We look for the strain along [001] under uniaxial stress at which YZn (CsCl type) has a density of 5.68 g/cm³, within 0.01 g/cm³, and run r2SCAN calculations in the unnamed plane-wave code to find it. Only -3, -1.5, 0, +1.5 and +3 % are available as settings for the runs.

Our first run uses +1.5 % and returns 5.63 g/cm³. So far the result is too low. We know that stretching a crystal usually lowers its density, so the next run uses 0 % and gives 5.65 g/cm³.

The last step goes the right way but not far enough, so we continue to -1.5 %. It gives 5.68 g/cm³. The result falls within the tolerance, and we stop after three runs.

The following table collects the runs described above in the order in which they were carried out.

```
strain (%),density (g/cm³)
1.5,5.63
0,5.65
-1.5,5.68
```